The question here is which pressure brings the lattice parameter a of ScGaS3 (P3m1) to 3.6786 Å, with a tolerance of 0.0010 Å. The runs were done with PBE+D3(BJ) in GPAW. The set of possible settings is limited to 0, 0.5, 1 and 1.5 GPa.

The search begins with a run at 0 GPa, which gives 3.6962 Å.

Our value is too high. It is known that pressure usually shortens the lattice parameters. Following that, we try 0.5 GPa and obtain 3.6874 Å.

From the last two runs, a linear estimate places the target at about 1.00 GPa. At 1 GPa, the nearest available setting, we obtain 3.6790 Å.

The result lies within the tolerance, and the search is done after three runs.